A screen of crystals of two elements by c-axis thermal expansion coefficient at 300 K

To find a crystal with a c-axis thermal expansion coefficient at 300 K of 9.79 ×10⁻⁶/K, within 0.40 ×10⁻⁶/K, candidates from a set of 9 crystals of two elements are calculated one by one. The calculations use PBEsol in VASP. For each candidate, the shear modulus is already known from previous calculations. These values are listed below.

```
candidate          shear modulus (GPa)
CaZn5 (P6/mmm)                   46.85
Ag2O (CdI2 type)                 28.83
CaPt5 (P6/mmm)                   84.48
TaAl3 (I4/mmm)                  109.56
IrRu2 (CdI2 type)               236.25
NaHg2 (P6/mmm)                   13.32
LuAu2 (I4/mmm)                   49.68
Si3Ge (P3m1)                     58.78
ReB2 (P6_3/mmc)                 286.20
```

Within crystals of two elements, previous results show an opposite trend between the two properties: as the shear modulus increases, the c-axis thermal expansion coefficient at 300 K mostly decreases. The next candidate is chosen with this in mind. First, IrRu2 is calculated. Its c-axis thermal expansion coefficient at 300 K is 6.33 ×10⁻⁶/K. The last result is too low, so a crystal with a lower shear modulus is next: TaAl3, whose shear modulus is 109.56 GPa. It gives 9.55 ×10⁻⁶/K. This is the crystal that was looked for, found after two runs.